### The Debye temperature we want: a search through crystals that contain silicon

Among 12 crystals that contain silicon, I look for one with a Debye temperature of 411 K, within 20 K, calculating one candidate at a time with rigid-ion Morse in LAMMPS.

From earlier calculations, the candidates have the following values of mean nearest-neighbour distance.

```
candidate    structure  mean nearest-neighbour distance (Å)
TiZnNi3SiO8        R3m                               1.8091
ZnSiO3             R32                               1.8530
Ti2SiSnO8         Pmmm                               1.9020
Ca2SiGeO6        Fm-3m                               1.9850
Si2SnO6             C2                               1.6262
Sr2SiGeO6        Fm-3m                               2.0331
TiSi2GeO8         Immm                               1.8381
SnSiO4              C2                               1.6827
SnSiO4           P-3m1                               1.7322
TiSi2GeO8           Pm                               1.8336
Sc2ZnSiO6       P2_1/c                               1.8915
Ti2SiGeO8         C2/m                               1.8654
```

For crystals that contain silicon, earlier results show the mean nearest-neighbour distance and the Debye temperature mostly rising together. I use this to pick the next candidate.

My first calculation is for SnSiO4 (C2) and gives 296 K.

The result falls short, so a crystal with a larger mean nearest-neighbour distance comes next. For TiZnNi3SiO8 (1.8091 Å) I get 626 K.

From the last two results, a straight line gives about 1.7267 Å for the mean nearest-neighbour distance. I take SnSiO4 (P-3m1) (1.7322 Å), the nearest candidate left, and get 381 K.

The search stops here. Going by the results and the rule that guides the search, the crystal we want has a mean nearest-neighbour distance from 1.7322 Å to 1.8091 Å. No remaining candidate falls there, and the nearest value I find is 381 K, for SnSiO4 (P-3m1).